### Finding the uniaxial strain along x that gives TiO2 (anatase) a chosen band gap

For TiO2 (anatase), I searched for the uniaxial strain along x that gives a band gap of 2.53 eV within 0.01 eV, using calculations with r2SCAN in the unnamed plane-wave code. Only 0, +1.37, +3.72 and +5.27 % could be used as settings in my runs.

I started at +1.37 % and got 2.49 eV. The value was below the target, but with only one run I did not know in which direction to change the setting. I therefore tried +3.72 % next and got 2.45 eV. The straight line through the two most recent points meets the target at about −1.0 %, so I chose 0 % as the nearest possible setting. This gave 2.53 eV. That is close enough to the target of 2.53 eV, and the search ended after three runs.